Among 11 films with (110) faces that contain nitrogen, one with a surface energy of 1.18 J/m², within 0.06 J/m², is sought. Calculations with SevenNet-0 in SevenNet are run one candidate at a time. For each candidate, earlier calculations provide the mean nearest-neighbour distance. These values are given in the table.

```
candidate,crystal structure,film,mean nearest-neighbour distance (Å)
BN(110),zinc blende,7.7 Å,1.5062
ZrHf2CN2(110),I4mm,6.8 Å,2.2480
YScInN3(110),I4mm,9.5 Å,2.2590
Nb4CrN5(110),I4/mmm,8.6 Å,2.0855
BeSiN2(110),I-42d,10.1 Å,1.7153
Nb2Cr2CN(110),P4mm,4.3 Å,1.9953
ZrHfCN(110),P4/mmm,4.6 Å,2.1729
TiMoN(110),I4_1md,7.4 Å,2.0180
Zr2HfCN2(110),I4mm,9.2 Å,2.2226
ZrHfN2(110),P4/mmm,6.9 Å,2.2318
TiN(110),rock salt,9.0 Å,2.0528
```

We choose candidates using a trend in earlier results for films with (110) faces that contain nitrogen. In these, the surface energy is mostly lower when the mean nearest-neighbour distance is larger. First, TiN(110) is calculated. The result is 2.55 J/m². Too high. A crystal with a larger mean nearest-neighbour distance is next. YScInN3(110) has 2.2590 Å and gives 0.77 J/m². A straight line through the last two points suggests a mean nearest-neighbour distance of about 2.2115 Å. The candidate left that comes nearest is Zr2HfCN2(110), with 2.2226 Å. It gives 1.22 J/m². The result is close enough to the target of 1.18 J/m². This crystal is the answer, found after three runs.